Search over biaxial strain in the (100) plane for a specified in-plane stress of BaTiO3 (Amm2)

For BaTiO3 (Amm2), the biaxial strain in the (100) plane is sought at which the in-plane stress equals 1.374 GPa to within 0.300 GPa. The in-plane stress is calculated with PBE using VASP. Only the settings -2.4, -1.2, +1.2 and +2.4 % were available for the calculations.

The first run, at +2.4 %, gave 2.070 GPa. Since the value so far is too high and more stretching needs more tensile stress, the search continued with -1.2 %. This run gave -1.596 GPa.

A linear estimate from the last two results places the target near +1.7 %. The run at +1.2 %, the closest setting available, gave 1.187 GPa. This result falls within the accepted tolerance around the target of 1.374 GPa. No further setting was tested.